# Target band gap in crystals of four elements: a candidate search

The question is which of 11 crystals of four elements has a band gap of 1.679 eV, within 0.200 eV. The band gap is calculated for one candidate at a time with HSE06 in VASP. Prior to these calculations, the geometries were relaxed using another method, PBE. The following table lists the mean atomic mass of the candidates, which is known beforehand.

| candidate | structure | mean atomic mass (u) |
|---|---|---|
| GePbCO6 | P2 | 43.1 |
| Ti2SnPbO6 | P4mm | 51.8 |
| BaSrTi2O6 | P4mm | 41.7 |
| YSc2AlO6 | R3 | 30.2 |
| AlGa2Sb2P | P3m1 | 73.5 |
| LaTaPb2O6 | C2/m | 83.0 |
| LaYAl2O6 | Imm2 | 37.8 |
| NaLiSO | P3m1 | 19.5 |
| Li2ZrTeO6 | R3 | 32.9 |
| Ba2TiPbO6 | Amm2 | 62.6 |
| AlGaSbAs | Pc | 73.3 |

Previous results on crystals of four elements were used as a guide. For these, a higher mean atomic mass has mostly been accompanied by a smaller band gap.

A first calculation for AlGa2Sb2P yields 0.000 eV. The value is too low. A candidate with a lower mean atomic mass, Ti2SnPbO6 at 51.8 u, was calculated next and yields 2.259 eV. A straight line through the last two results puts the target at a mean atomic mass of about 57.4 u. Of the remaining candidates, Ba2TiPbO6 comes nearest (62.6 u), and it gives 1.550 eV. The result lies within tolerance, so this is the crystal being searched for.